Problem: among 11 crystals that contain phosphorus, find one with an effective hole mass within 0.010 mₑ of 0.061 mₑ. Method: PBEsol+D3, in SIESTA, calculating one candidate after another. Before the search, we gather the band gap of each candidate from earlier calculations into a table.

```
candidate    structure  band gap (eV)
GaAlP2              Cm           1.56
In3AsP2           Imm2           0.36
Al3AsP2           Imm2           1.33
Ga6Sb2AsP3          P1           0.54
AlIn4SbAs3P         P1           0.31
AlTlAsP            R3m           0.30
SiBPN4              R3           3.96
KAg2PS4          I-42m           1.00
Al3As2P          I-4m2           1.36
Ga6SbAs2P3          Cm           0.46
Al4As3P          P-43m           1.25
```

We can be guided by a trend seen before in crystals that contain phosphorus: those with a larger band gap mostly have a larger effective hole mass. Our first choice is GaAlP2, which gives 0.342 mₑ. The result is above the target. The next candidate should have a smaller band gap, so we take Ga6Sb2AsP3 (0.54 eV) and obtain 0.106 mₑ. Drawing a straight line through the last two points, we expect the target near a band gap of 0.35 eV. The closest remaining candidate is In3AsP2, at 0.36 eV, which yields 0.072 mₑ. Too high. We therefore choose AlIn4SbAs3P, whose band gap is smaller (0.31 eV), and find 0.063 mₑ. This is the crystal we were looking for, so the search ends after four runs.